## Locating the biaxial strain in the (001) plane at which BaTiO3 (cubic perovskite) reaches the wanted volume per atom

This search fixes the biaxial strain in the (001) plane for which BaTiO3 (cubic perovskite) reaches a volume per atom of 12.759 Å³, give or take 0.030 Å³. Calculations: PBE, ABINIT 10.8.3. The setup allows runs at -1.6, -0.8, 0, +0.8 and +1.6 % and at no other settings.

We start at 0 % and get 13.008 Å³.

We know that stretching a crystal usually gives it more volume. With the value too high, the next setting is -0.8 %, and it returns 12.877 Å³.

From the last two runs a straight line gives roughly -1.52 %. We take -1.6 % as the nearest setting. Result: 12.749 Å³.

The result falls within the tolerance, and the search ends.